Here are 10 crystals that contain tin. We want one whose Young's modulus comes to 288.98 GPa, within 9.00 GPa. Candidates are calculated one after another with LDA in GPAW 26.7.0.

The mean nearest-neighbour distance of every candidate is known from previous calculations. Here they are.

| candidate | structure | mean nearest-neighbour distance (Å) |
|---|---|---|
| Ag3Sn | Cu3Au type | 2.914 |
| YAg2Sn | Heusler | 2.956 |
| Sr2ZrSnO6 | Fm-3m | 2.184 |
| Sr2TiSnO6 | Fm-3m | 2.106 |
| Zn3Sn | Cu3Au type | 2.865 |
| SnSe2 | CdI2 type | 2.699 |
| Si7Sn | P-43m | 2.380 |
| SnSiO4 | I4_1md | 1.804 |
| GeSnO4 | Cmmm | 1.914 |
| LiMgRhSn | F-43m | 2.721 |

Among crystals that contain tin, a larger mean nearest-neighbour distance usually goes with a lower Young's modulus. The search uses this as a guide. The first candidate is Sr2TiSnO6. Its Young's modulus comes out at 269.78 GPa. The result falls short. We turn to a crystal with a smaller mean nearest-neighbour distance: GeSnO4, at 1.914 Å. Its result is 292.41 GPa. This crystal is the one the search was looking for.